## Locating the pressure at which InI (Cmcm) attains a given lattice parameter c

For InI (Cmcm), the question is which pressure brings the lattice parameter c to 4.6478 Å, within 0.0200 Å. This is answered by calculations with PET-OMAD-S in UPET 0.3.1. Runs are limited to 0, 1, 2, 3 and 4 GPa, and no intermediate settings are available.

The first run, at 3 GPa, gives 4.4580 Å. Physically, pressure usually shortens the lattice parameters. As the value so far is too low, the next run was made with 1 GPa, which yields 4.5926 Å. The last two results define a straight line that meets the target at about 0.2 GPa. At 0 GPa, the nearest setting available, the value is 4.6848 Å. The target of 4.6478 Å falls between the results obtained for 0 GPa and 1 GPa, two adjacent settings, and both miss it by more than the tolerance. The search therefore ends with 0 GPa as the closest setting, at 4.6848 Å. A straight line through the two results reaches the target near 0.4 GPa.

All runs mentioned in this section appear in the table that follows, arranged in the order of their execution.

```
pressure (GPa)   c (Å)
3               4.4580
1               4.5926
0               4.6848
```